I wanted to know at which share of Bi replaced by Y the volume per atom of BiCl3 (ReO3 type) reaches 38.11 Å³, within 0.10 Å³. I answered this with calculations using r2SCAN in GPAW. Only the settings 0, 25, 50, 75 and 100 % are open to calculation here.

At 100 %, the first run gives 36.28 Å³. At the extreme setting used first, the result was too low. I therefore turned to the remaining side and ran 75 %, which gives 37.09 Å³. Drawing a straight line through the last two points puts the target at about 44 %. At 50 %, the closest available setting, the result is 37.83 Å³. Since the step went the right way but stopped short, I continued to 0 %, which gives 39.18 Å³. The target lies between the results at 0 % and 50 %, so I ran 25 %, which lies between them. It gives 38.54 Å³. I stopped without a setting that matches. The target, 38.11 Å³, falls between the results at 25 % and 50 %, which are adjacent, and neither is close enough. The nearest result belongs to 50 % and is 37.83 Å³. Joining the two results by a straight line, I estimate that 38.11 Å³ would be reached at about 40 %.

All runs are collected in the following table in the order in which they were carried out.

| share replaced (%) | volume per atom (Å³) |
|---|---|
| 100 | 36.28 |
| 75 | 37.09 |
| 50 | 37.83 |
| 0 | 39.18 |
| 25 | 38.54 |